The aim is to find the share of Bi replaced by Sb at which Bi2Se3 (single layer) reaches an ionisation energy of 5.405 eV, to within 0.030 eV. We use PBEsol calculations, run in GPAW. We can only run the calculation at 0, 16.7, 66.7, 83.3 and 100 %.

At 0 %, the first run gives 5.940 eV. A first run at the outermost setting gave a value that was too high. The only way to go from there is toward the other end, so we tried 66.7 % next and got 5.506 eV. Following a straight line through the last two runs, the target falls at about 82 %. So the next run is at 83.3 %, the nearest available setting, giving 5.488 eV. We are getting closer but have not reached the target yet, so we continue to 100 %, which gives 5.420 eV. This meets the target of 5.405 eV within the tolerance, so no further runs are needed.

The table below lists every run from this section in the order it was carried out.

| share replaced (%) | ionisation energy (eV) |
|---|---|
| 0 | 5.940 |
| 66.7 | 5.506 |
| 83.3 | 5.488 |
| 100 | 5.420 |